The task is to find, among 13 crystals that contain selenium, a crystal with an elastic constant C33 of 56 GPa, within 2 GPa. Each candidate is calculated in turn with PET-OMat-S in UPET. For each candidate, the volume per atom is known from earlier calculations and appears below.

```
candidate    structure  volume per atom (Å³)
Ca2GaAgSe4       I-42m                30.706
TeSeO2          P4/mmm                21.846
CaCdGeSe3          P-6                27.553
CaMnSeS            R3m                21.692
Pb2TeSe           R-3m                32.624
ZnCu2GeSe4         I-4                22.544
InCuSe2            R3m                25.297
Mn5HgTe4Se2       P3m1                30.891
Mg5Se4S            R3m                26.169
Zn5CdSe2S4        P3m1                22.261
Cd4SnSe5          R-3m                24.552
ZnSe          P4_2/mnm                24.871
Hg5TeSe4         I-4m2                32.016
```

We let earlier results for crystals that contain selenium guide the choice. In those, the ones with a larger volume per atom mostly have a lower elastic constant C33.

For Zn5CdSe2S4, the first candidate, we obtain 117 GPa.

Since the result is above the target, we pick a crystal with a larger volume per atom, namely Pb2TeSe (32.624 Å³). It gives 57 GPa.

That meets the target of 56 GPa, and this crystal is the one we were after.